# A search over crystals that contain lead for a target band gap

The search runs over 14 crystals that contain lead. The target band gap is 1.74 eV, within 0.20 eV. One candidate at a time gets an HSE06 calculation in VASP 6.6.1. All structures had already been relaxed with PBE. The values here were calculated on those structures. One thing is known in advance: the mean atomic mass. This table gives it for each candidate.

| candidate | mean atomic mass (u) |
|---|---|
| ZrTi2Pb3O9 (P-3m1) | 64 |
| HfTiPb2O6 (P4/mmm) | 74 |
| Pb5Te2Se3 (C2/m) | 153 |
| GePbBi2 (P3m1) | 174 |
| NbInPb2O6 (Amm2) | 72 |
| HfSnPb2O6 (P4/mmm) | 81 |
| HgPbTe2 (P3m1) | 166 |
| Ge7SnPb4 (Cm) | 121 |
| Sr3Ti2PbO9 (P4/mmm) | 47 |
| KAgPbN2 (P-4m2) | 76 |
| Sc2HfPbO6 (Pmn2_1) | 57 |
| Pb2SeS (P3m1) | 131 |
| Zr2TiPb3O9 (P3m1) | 66 |
| Sr2TiPbO6 (P4/mmm) | 53 |

Earlier results give us a hint for crystals that contain lead. Those with a higher mean atomic mass mostly have a smaller band gap. We let this guide the choice. The search begins with Sc2HfPbO6. Its band gap is 4.44 eV. The result is too high, so the next mean atomic mass should be higher. Pb2SeS has 131 u. It gives 1.85 eV. That result falls inside the tolerance. The search ends here with this crystal, after two runs.